The mean nearest-neighbour distance of BaS (rock salt) as a function of biaxial strain in the (110) plane: work so far

The question for BaS (rock salt) is at which biaxial strain in the (110) plane its mean nearest-neighbour distance reaches 3.183 Å, within 0.004 Å. We answer it with revTPSS calculations in VASP 6.6.1. We can run the calculation at -2.4, -1.6, -0.8 and 0 %, but not at settings between these values.

The first run, at 0 %, gives 3.211 Å. Our current value was too high. Physics helps here: stretching a crystal usually moves its atoms apart. That fixes the side of the next setting, −0.8 %, and the run there gave 3.182 Å.

That result falls inside the tolerance, and the search ends after two runs. If we interpolate between the runs, the setting for exactly 3.183 Å comes out near −0.772 %.